Locating the wanted effective electron mass among crystals of three elements

Among 11 crystals of three elements, the workflow seeks one with an effective electron mass within 0.06 mₑ of 0.28 mₑ, calculating the effective electron mass with vdW-DF-cx in SIESTA 5.4.2 for one candidate at a time. The table lists the band gap for each candidate, taken from earlier calculations.

| candidate | structure | band gap (eV) |
|---|---|---|
| LaIO | P4/nmm | 3.2 |
| Cs3BrCl2 | Immm | 4.7 |
| GeSnO4 | Pmn2_1 | 0.3 |
| Li4AgI5 | I4/mmm | 1.5 |
| Al3B5N8 | Pmm2 | 3.0 |
| HfNiSi | half-Heusler | 0.8 |
| HfSiC2 | P6_3mc | 1.0 |
| TiGe2O6 | C222 | 3.8 |
| Hg2Pb3S5 | C2/m | 0.5 |
| Hf3TiO8 | I-42m | 3.4 |
| GaCuS2 | R-3m | 0.6 |

Among crystals of three elements, earlier results show that a larger band gap mostly goes with a larger effective electron mass. This guides the choice of candidates.

The first candidate is HfNiSi, with an effective electron mass of 0.64 mₑ.

Next, with a smaller band gap: GeSnO4 (0.3 eV), giving 0.15 mₑ.

Linear estimate: band gap of about 0.4 eV. Nearest remaining candidate: Hg2Pb3S5 (0.5 eV), giving 0.28 mₑ.

The search stops here, since this crystal matches 0.28 mₑ.